**Finding the biaxial strain in the (0001) plane at which ScZnGaO4 (R3m) reaches a target mean nearest-neighbour distance**

This search varies the biaxial strain in the (0001) plane for ScZnGaO4 (R3m) until its mean nearest-neighbour distance comes within 0.001 Å of 1.959 Å. Each run uses PBEsol in VASP. Runs are possible only at -1.2, 0, +1.2 and +2.4 %.

At 0 %, the first result is 1.965 Å. The current result is too high. It is known that stretching a crystal usually moves its atoms apart. This points to −1.2 %, which gives 1.959 Å. The value falls within the tolerance. No further run is needed.